Among 11 crystals that contain oxygen, the aim was to find one with a band gap of 7.174 eV, within 0.200 eV. Each candidate was calculated separately with r2SCANh in VASP 6.6.1. The atomic positions and cell shapes came from an earlier relaxation with HSE06.

For all candidates, the mean atomic mass was already available, as shown in the table.

| candidate | mean atomic mass (u) |
|---|---|
| SrCaO2 (R-3m) | 39.9 |
| SiO2 (I-42d) | 20.0 |
| GaAgO2 (R-3m) | 52.4 |
| VAgO3 (R-3) | 41.4 |
| CaTiO3 (I4/mcm) | 27.2 |
| TiSiO4 (F-43m) | 23.3 |
| InAgO2 (R-3m) | 63.7 |
| Pb2Bi2O7 (Fd-3m) | 85.9 |
| NaNbO3 (P4mm) | 32.8 |
| HfSiO4 (F-43m) | 45.1 |
| Ba2HfTiO6 (P4/mmm) | 59.7 |

Since earlier results for crystals that contain oxygen mostly paired a higher mean atomic mass with a smaller band gap, this was used to decide which candidate to try.

The search began with SrCaO2. Its band gap came out as 4.713 eV. This was too low, so a crystal with a lower mean atomic mass was chosen next: SiO2, whose mean atomic mass was 20.0 u. It gave 7.304 eV. The result was within the tolerance, so this crystal was the one looked for.